Among 15 crystals that contain germanium, one with an effective hole mass of 0.307 mₑ, within 0.020 mₑ, was sought. Candidates were calculated one after another with r2SCAN, using VASP. The geometries used here came from an earlier relaxation with rev-vdW-DF2.

The band gap of each candidate, known from earlier calculations, was as follows.

| candidate | structure | band gap (eV) |
|---|---|---|
| ScGeBiTe4 | R3m | 0.838 |
| GeSnS2 | Pmc2_1 | 1.123 |
| YGeSb3Te7 | P3m1 | 0.455 |
| GeSnTeS | Pmc2_1 | 0.341 |
| In2Ge2O5 | P-3m1 | 0.509 |
| GeBi2Sb2S7 | P3m1 | 0.678 |
| Ti2GePbO6 | P4mm | 1.758 |
| Ge4Se3S | P-1 | 0.991 |
| GeBi3SbSe7 | P3m1 | 0.430 |
| GeBi3SbTe7 | P3m1 | 0.508 |
| GeBi2Sb2Te7 | P-3m1 | 0.362 |
| GeBi2Te4 | R3m | 0.394 |
| GeBi2Te4 | R-3m | 0.725 |
| GeSnTeSe | Pmc2_1 | 0.547 |
| Ge3SnO4 | Pm | 1.154 |

The search was guided by a trend seen earlier for crystals that contain germanium: where the band gap was larger, the effective hole mass was mostly larger as well.

1. The calculation for GeBi3SbSe7, the starting candidate, gave 0.179 mₑ.
2. Too low. The search moved to a larger band gap and chose GeSnTeSe, at 0.547 eV, which gave 0.310 mₑ.

This crystal matched the target of 0.307 mₑ, and the search was ended after two runs.